## Sheets that contain sulfur: a search on in-plane Young's modulus

We look for a crystal among 10 sheets that contain sulfur with an in-plane Young's modulus of 28.33 N/m. A deviation of up to 2.00 N/m is accepted. Each candidate is calculated separately with the chgnet package at the CHGNet 0.3.0 level. The table below shows the mean nearest-neighbour distance for each candidate. These values come from earlier calculations.

```
candidate,mean nearest-neighbour distance (Å)
Bi2S3,2.79
PbS,2.88
Nb2Se3S,2.55
TiS2,2.43
MoS2,2.42
W2Se3S,2.48
Mo2Se3S,2.48
Hf3TeSe2S3,2.59
MoTeS,2.53
SnS2,2.60
```

Among sheets that contain sulfur, a larger mean nearest-neighbour distance mostly goes with a lower in-plane Young's modulus. This comes from earlier results. It helps us pick the next candidate.

We start with Nb2Se3S. The result is 33.63 N/m. Above target. The next choice is Hf3TeSe2S3, with a larger mean nearest-neighbour distance of 2.59 Å. Its result is 29.20 N/m. This crystal meets the target of 28.33 N/m within the tolerance. We stop here, after two runs.